Sought here is a crystal among 13 crystals that contain lead with a band gap of 0.8 eV, within 0.1 eV. Values come from LDA in VASP 6.6.1, one candidate at a time. Prior to these calculations, PBE+D3(BJ) was used to relax the structures. For guidance, the known mean atomic mass of each candidate appears in the following table.

| candidate | structure | mean atomic mass (u) |
|---|---|---|
| ZnPbTeSe | R3m | 119.8 |
| VPbSe3S | P3m1 | 87.9 |
| SnPbO2 | I-4m2 | 89.5 |
| CdPbS2 | P-6m2 | 95.9 |
| TiPbCl6 | R3 | 58.5 |
| SiGePb2N4 | P3m1 | 71.4 |
| ZrGePb2O6 | Pmm2 | 67.4 |
| CaPbF4 | P4/nmm | 53.9 |
| CdPbSe2 | P-6m2 | 119.4 |
| Zn3Pb2P2O2 | I4/mmm | 78.3 |
| SnPb3O4 | Pm | 100.5 |
| PbO | Pbcm | 111.6 |
| Ca2SnPbF8 | P4mm | 46.5 |

Guiding the choice is a trend from earlier results for crystals that contain lead: those with a higher mean atomic mass mostly have a smaller band gap. The first candidate is CdPbS2, and its band gap comes out as 0.0 eV. Below target, so the search moves to a lower mean atomic mass: Zn3Pb2P2O2 at 78.3 u gives 0.0 eV. That is too low, so a crystal with a lower mean atomic mass is next: ZrGePb2O6, whose mean atomic mass is 67.4 u. It gives 2.1 eV. Drawing a straight line through the last two points suggests a mean atomic mass of roughly 74.1 u, so SiGePb2N4 (71.4 u) is next. It gives 0.8 eV. This crystal is the one sought, matching 0.8 eV. The search ends after four runs.